### Exercise: matching a mean nearest-neighbour distance within a set of crystals of three elements

We are given 9 crystals of three elements and need one with a mean nearest-neighbour distance of 2.4454 Å, to within 0.0300 Å. Candidates are calculated one by one using r2SCAN in VASP 6.6.1.

The table gives the known mean atomic mass of the candidates.

| candidate | structure | mean atomic mass (u) |
|---|---|---|
| BeHgS2 | R3m | 68 |
| In7Au4Sb | P-43m | 143 |
| Nb2MoN3 | P-6m2 | 54 |
| MgAlB4 | Immm | 16 |
| W2S3O3 | Fmmm | 64 |
| LiGa2Ru | Heusler | 62 |
| Nb6C5N | P-31m | 53 |
| Rb2Pb3Bi | R-3m | 167 |
| Na2Ag7P3 | C2/m | 74 |

Since earlier results for crystals of three elements show that a higher mean atomic mass mostly comes with a larger mean nearest-neighbour distance, the mean atomic mass serves as a guide. The first candidate is Rb2Pb3Bi, whose mean nearest-neighbour distance comes out as 3.5685 Å. Too high, then. Next is W2S3O3, whose mean atomic mass of 64 u is lower, and it yields 2.0681 Å. A straight line through the last two results puts the target at a mean atomic mass of about 90 u. Of the remaining candidates, Na2Ag7P3 (74 u) comes nearest and gives 2.4452 Å. Here we have found the crystal in question, and no further run is needed.